Matching a required effective hole mass within a set of crystals of space group Pnma

Among 14 crystals of space group Pnma, the search looks for one with an effective hole mass of 0.296 mₑ, within 0.060 mₑ. Each candidate is calculated separately with r2SCAN in VASP.

The following table lists the band gap for each candidate, taken from earlier calculations.

| candidate | band gap (eV) |
|---|---|
| Sr2Ge | 0.7 |
| SnS | 1.2 |
| Sr2Sn | 0.5 |
| TlAgTe | 0.9 |
| CsSnBr3 | 2.8 |
| Sr2Si | 0.6 |
| CsBaBr3 | 5.0 |
| CsBaI3 | 4.2 |
| CsPbBr3 | 3.3 |
| BiSeI | 1.9 |
| Sc2Se3 | 0.5 |
| CdSnO3 | 1.6 |
| AlGaO3 | 3.6 |
| SrCaSi | 0.7 |

Among crystals of space group Pnma, a larger band gap mostly goes with a larger effective hole mass, according to earlier results. This guides the choice of candidates.

1. For BiSeI, the first candidate, the result is 1.229 mₑ.
2. Too high. The next candidate, Sr2Sn, has a smaller band gap of 0.5 eV and gives 0.338 mₑ.

This crystal is the one that was looked for, and the search ends after two runs.